The aim is to find, among 13 crystals of four elements, one with a minimum direct gap of 1.6 eV, within 0.1 eV. Candidates are calculated one by one with PBE in PySCF 2.15.1. All calculations use structures previously relaxed with PBEsol. The mean atomic mass is already known for every candidate:

| candidate | mean atomic mass (u) |
|---|---|
| Ag5PS4Cl2 (Amm2) | 64.12 |
| ScInCu2O4 (P-3m1) | 43.86 |
| Ba2TiSnO6 (Amm2) | 53.72 |
| AlIn2Sb2P (Imm2) | 88.52 |
| TaNbCu6S8 (P-42m) | 56.98 |
| Ba2HfTiO6 (Amm2) | 59.70 |
| GaInCu2O4 (P-3m1) | 46.95 |
| Cs2GePbBr6 (Fm-3m) | 102.51 |
| LuScAl2O6 (Fm-3m) | 36.99 |
| AlGaCu2O4 (P-3m1) | 35.97 |
| CsSnI2Br (P4/mmm) | 117.06 |
| AlInAg2Se4 (I-4) | 84.18 |
| LuAl2BiO6 (Fm-3m) | 53.39 |

The choice draws on earlier results for crystals of four elements: there, a higher mean atomic mass usually comes with a smaller minimum direct gap.

For Ba2HfTiO6, the first candidate, the minimum direct gap comes out as 3.1 eV. This is too high, so the next candidate has a higher mean atomic mass: Cs2GePbBr6, at 102.51 u. It gives 0.9 eV. A linear estimate gives a mean atomic mass of about 88.89 u for the target. Among those left, AlIn2Sb2P with 88.52 u is closest, and its value is 0.2 eV. Contrary to the rule, the result for AlIn2Sb2P is further from the target. Other factors besides the mean atomic mass play a part, and the search proceeds. Since the result lies below the target, Ag5PS4Cl2 comes next, with a lower mean atomic mass of 64.12 u. Its value is 1.6 eV. With this result, the crystal sought is found after four runs.